I looked for the pressure that brings the mean nearest-neighbour distance of TaV2BiO10 (Pm) to 1.8403 Å, within 0.0005 Å, using PET-OMat-S in UPET. The calculations can only be done at 0, 2, 4 and 6 GPa. Any answer has to come from that set.

At 0 GPa, the first calculation comes out at 1.8478 Å. As the value is too high and pressure usually brings the atoms closer together, the search shifts to 2 GPa. That run gave 1.8439 Å. From the last two runs, a linear estimate gives about 3.8 GPa. The next run is at 4 GPa, the closest setting available, and it gives 1.8402 Å. That sits within the tolerance of the target, so no further runs are needed. Total: three runs.